Search for a prescribed maximum zone-centre phonon frequency without LO shift among crystals that contain silicon

Using MACE with MACE-MPA-0, we screen 12 crystals that contain silicon one by one for a maximum zone-centre phonon frequency without LO shift of 246.46 cm⁻¹ within 20.00 cm⁻¹. The volume per atom of each candidate is known from earlier calculations, as listed below.

```json
[
  {"candidate": "PdPt3SiGe3", "structure": "Pm", "volume per atom (Å³)": 16.29},
  {"candidate": "NbPtSi", "structure": "half-Heusler", "volume per atom (Å³)": 17.82},
  {"candidate": "HfSi2N3", "structure": "I4/mmm", "volume per atom (Å³)": 10.54},
  {"candidate": "TaW3Si8", "structure": "Cmmm", "volume per atom (Å³)": 13.71},
  {"candidate": "Si4GePbN8", "structure": "Pm", "volume per atom (Å³)": 12.01},
  {"candidate": "PtSiSnC", "structure": "P3m1", "volume per atom (Å³)": 16.86},
  {"candidate": "Cr3ReSi4", "structure": "R3", "volume per atom (Å³)": 12.96},
  {"candidate": "TaSi2BiO8", "structure": "I-4m2", "volume per atom (Å³)": 11.91},
  {"candidate": "WMoSi4", "structure": "Cmmm", "volume per atom (Å³)": 13.54},
  {"candidate": "HfTiNb2Si8", "structure": "Imm2", "volume per atom (Å³)": 15.12},
  {"candidate": "ZrSi2GeO8", "structure": "I-4", "volume per atom (Å³)": 9.89},
  {"candidate": "Ir6Si2Ge", "structure": "P-62m", "volume per atom (Å³)": 14.36}
]
```

Guided by earlier results, in which crystals that contain silicon with a larger volume per atom mostly show a lower maximum zone-centre phonon frequency without LO shift, the search proceeds accordingly.

We start with TaW3Si8, whose maximum zone-centre phonon frequency without LO shift comes out as 405.72 cm⁻¹. Since the value lies above the target, we turn to HfTiNb2Si8, whose volume per atom is larger at 15.12 Å³. It gives 412.46 cm⁻¹. Contrary to the rule of thumb, HfTiNb2Si8 moved the result away from the target. The volume per atom alone does not decide, and the search goes on. To lower the result, the next candidate has a larger volume per atom: PtSiSnC at 16.86 Å³, yielding 685.73 cm⁻¹. The result of PtSiSnC moved away from the target, against the rule of thumb, so the volume per atom is not all that counts. The search continues. To lower the result, the next candidate has a larger volume per atom: NbPtSi at 17.82 Å³, yielding 239.93 cm⁻¹. This crystal meets the target of 246.46 cm⁻¹, ending the search after four runs.